The target is an effective hole mass of 0.378 mₑ, within 0.020 mₑ. There are 14 crystals that contain tellurium to choose from. Candidates are calculated one by one, using TASK in GPAW. The geometries were not relaxed in this step. They had been relaxed with PBEsol before.

For each candidate, the minimum direct gap has already been calculated. The values are collected below.

| candidate | structure | minimum direct gap (eV) |
|---|---|---|
| Cd6TeSe3S2 | P31m | 2.26 |
| Zn6Te5Se | P3m1 | 2.02 |
| Ag2HgSiTe3S | Cm | 1.03 |
| Zn4Te2SeS | Amm2 | 2.26 |
| Cu2HgSiTe3S | Cm | 0.71 |
| K3TeF | Pm-3m | 5.18 |
| MgZnCdTe3 | P3m1 | 2.30 |
| KLiHgTe2 | I-4m2 | 1.52 |
| CdHg2Te2S | Imm2 | 0.48 |
| Zn2Cd2TeSe3 | P3m1 | 1.92 |
| KLiMgTe2 | I-4m2 | 4.11 |
| In3CuP2Te2 | P-4m2 | 0.77 |
| Zn2TeSe | P3m1 | 1.88 |
| MgZn2Te3 | P3m1 | 2.78 |

For crystals that contain tellurium, earlier results link two properties. When the minimum direct gap is larger, the effective hole mass is mostly larger. The search follows this trend. The first calculation is for KLiHgTe2. It gives an effective hole mass of 0.303 mₑ. The value falls short. So the search moves to a larger minimum direct gap. Next is Zn2Cd2TeSe3, with 1.92 eV. It yields 0.346 mₑ. That is too low. So the next crystal should have a larger minimum direct gap. The choice is Zn6Te5Se, with a minimum direct gap of 2.02 eV. It gives 0.291 mₑ. The result for Zn6Te5Se moved away from the target. This goes against the rule of thumb. So the minimum direct gap is not all that counts. The search goes on. With the result too low, MgZnCdTe3 is calculated next, as its minimum direct gap of 2.30 eV is larger. The value obtained is 0.358 mₑ. This crystal meets the target of 0.378 mₑ. The search is complete.